Tuning the transverse strain of Al4GaP5 (Imm2) by strain along [010] under uniaxial stress

Calculations with GFN1-xTB, carried out in tblite, are used to find the strain along [010] under uniaxial stress at which Al4GaP5 (Imm2) has a transverse strain of 0.14 %, to within 0.03 %. At settings other than -1, -0.5, +0.5 and +1 %, no runs could be done.

At -1 %, the first calculation yields 0.26 %. It is known that a crystal that is stretched in one direction usually shrinks across it. With the current value too high, the search therefore moves to -0.5 %, where the result is 0.13 %. This lies within the tolerance, and the search ends after two runs.